Target: a band gap of 1.746 eV for GaN (zinc blende), within 0.010 eV. The pressure is varied. Runs use PBEsol in Quantum ESPRESSO 7.5. Runs are available only at 0, 2, 4, 6 and 8 GPa.

First run: 4 GPa, giving 1.871 eV. The value is above the target. With one run the direction is not known, so the second run is at 8 GPa. Result: 1.993 eV. By a straight line through the last two results, the target lies near −0.1 GPa. So the next run is at 0 GPa. It gives 1.740 eV. 1.740 eV at 0 GPa is close enough to 1.746 eV. The search ends after three runs.